This example searches 17 crystals that contain niobium for a mean nearest-neighbour distance of 2.549 Å, within 0.020 Å. Using UPET with PET-OMat-S, we calculate the candidates one by one. For each candidate we already know the mean atomic mass, as the following table shows.

| candidate | structure | mean atomic mass (u) |
|---|---|---|
| TaNb3P4 | C2/m | 72.95 |
| ZrTi2NbSi6Ge2 | C2 | 49.47 |
| Ta3Nb3Si4 | Amm2 | 93.39 |
| Ta2NbCr3N6 | P31m | 57.90 |
| NbCr2WN2 | P4mm | 68.13 |
| Nb3Si5Ge4C4 | Pm | 47.36 |
| TiNb2MoN4 | P3m1 | 48.21 |
| HfNbC2 | P-6m2 | 73.85 |
| TiNb5W2C4 | Pm | 77.34 |
| Hf5NbN6 | P2/m | 89.12 |
| Ta2NbCrP4 | Pmn2_1 | 78.84 |
| NbMoN | P4/nmm | 67.62 |
| K2TaNbO6 | P4/mmm | 44.80 |
| NbW7C8 | Fm-3m | 92.24 |
| Ti3NbO8 | C2/m | 30.37 |
| Nb3Rh | Pm-3n | 95.41 |
| TaNbC2 | C2 | 74.47 |

In earlier results for crystals that contain niobium, the mean atomic mass and the mean nearest-neighbour distance have mostly risen together, so that a higher mean atomic mass usually means a larger mean nearest-neighbour distance. We follow this pattern when choosing the next candidate.

The search starts with Ta2NbCrP4, which gives 2.463 Å. That is too low, so the next candidate should have a higher mean atomic mass: Hf5NbN6, at 89.12 u. It gives 2.239 Å. Here the result for Hf5NbN6 went the wrong way, against what the rule of thumb suggests. The mean atomic mass is therefore not all that counts. We continue with the search. As the value falls short of the target, a crystal with a higher mean atomic mass is chosen next. This is Nb3Rh, at 95.41 u, and the result is 2.663 Å. A linear estimate from the two most recent results suggests a mean atomic mass of roughly 93.72 u. The closest candidate left is Ta3Nb3Si4, at 93.39 u, which yields 2.549 Å. Since the result lies within the tolerance of the target, this is the crystal we were searching for.